For 10 crystals that contain antimony, the volume per atom is computed one by one with r2SCAN using the unnamed code, until a value of 26.348 Å³ within 0.400 Å³ is found. The following table gives the mean atomic mass, already known, for every candidate.

```
candidate     structure  mean atomic mass (u)
AlGa2SbP2          Imm2                  58.4
In8Ge2Sb4SeS       Amm2                 103.9
Cs2Ca2SbAs         P4mm                  90.4
B6SbN5               Cm                  21.4
In2AuSb2           Aea2                 134.0
Al2GaBSb2As2         Cm                  66.0
Ba3SbN         P6_3/mmc                 109.6
Na2Mg2SbP            Cm                  41.2
In4Sb3As           Amm2                 112.4
Al5InSb6           P31m                  81.7
```

In earlier results for crystals that contain antimony, the mean atomic mass and the volume per atom mostly rise together: a higher mean atomic mass is accompanied by a larger volume per atom. The choice of candidates follows this trend.

Starting with B6SbN5, the result is 8.051 Å³. Since the result is too low, a higher mean atomic mass is required. The candidate Cs2Ca2SbAs (90.4 u) gives 40.362 Å³. A straight line through the last two results puts the target at a mean atomic mass of about 60.5 u. Of the candidates left, AlGa2SbP2 comes nearest, at 58.4 u. It gives 23.025 Å³. A straight line through the last two results puts the target at a mean atomic mass of about 64.5 u. Of the remaining candidates, Al2GaBSb2As2 comes nearest (66.0 u) and gives 23.143 Å³. The value falls short of the target. Next, Al5InSb6 is chosen for its higher mean atomic mass (81.7 u), and 30.311 Å³ is obtained. On the basis of the results obtained and the rule by which the search was guided, the wanted crystal is expected to have a mean atomic mass between 66.0 u and 81.7 u. No untried candidate falls within this range, and the search is therefore closed without a match. The closest result, 23.143 Å³, was obtained for Al2GaBSb2As2.